This search goes through 9 crystals that contain manganese to find a longitudinal speed of sound of 5.62 km/s, within 0.08 km/s. One candidate is calculated at a time, using PET-OMat-S in UPET.

Previous calculations provide the mean nearest-neighbour distance for all candidates:

```
candidate,mean nearest-neighbour distance (Å)
Mn3Pd3AsP2 (P-6),2.4426
MnZnGe (P4/nmm),2.5283
Li2VMn3O8 (C2/m),1.9297
MnInGe (P4/nmm),2.6258
MnFeCoNi5 (Pmm2),2.4777
MnFe4Ni3Pd2 (P4mm),2.5486
MnCoNi3Pt3 (P-4m2),2.5880
MnF2 (P4_2/mnm),2.1480
MnCo (CsCl type),2.4687
```

The search relies on a trend seen in earlier results for crystals that contain manganese. Those with a larger mean nearest-neighbour distance mostly have a lower longitudinal speed of sound.

First comes MnInGe, with a longitudinal speed of sound of 3.86 km/s. The result is below the target. A crystal with a smaller mean nearest-neighbour distance is next, MnF2 at 2.1480 Å, and it gives 5.67 km/s. That settles it: this is the crystal that was looked for.